**Selection among films with (110) faces that contain oxygen by ionisation energy**

Target: ionisation energy = 2.563 eV ± 0.100 eV. Candidates: 11 films with (110) faces that contain oxygen. Method: HSE06 in the unnamed code, one candidate per run.

The table lists the mean nearest-neighbour distance of each candidate as obtained in earlier calculations.

```
candidate      crystal structure    film  mean nearest-neighbour distance (Å)
ScTaO4(110)                 P2/c   7.3 Å                                 1.88
Sr2SnO4(110)                Cmce  13.0 Å                                 2.13
Ba3ZnN2O(110)             P4/mmm   5.7 Å                                 2.23
Ti3Pb2O8(110)               C2/m  10.6 Å                                 1.93
SiO2(110)                 rutile   8.9 Å                                 1.73
Mg2V2O7(110)                C2/m  15.1 Å                                 1.76
TiO2(110)                   Pbcn  10.5 Å                                 1.84
LaTaO4(110)               Cmc2_1  11.4 Å                                 1.98
LaNbO4(110)                 C2/c  14.6 Å                                 1.94
AlWO4(110)                  C2/m   9.7 Å                                 1.85
NiMoO4(110)                 Cmcm  14.1 Å                                 1.79
```

Rule from earlier results, limited to films with (110) faces that contain oxygen: a larger mean nearest-neighbour distance mostly goes with a lower ionisation energy. This rule guides the choice. Calculation begins with Mg2V2O7(110), which gives 8.547 eV. Since the value lies above the target, Ba3ZnN2O(110) is chosen for its larger mean nearest-neighbour distance of 2.23 Å. It yields 2.564 eV. With this result the crystal matches the target of 2.563 eV within the tolerance, and the search stops.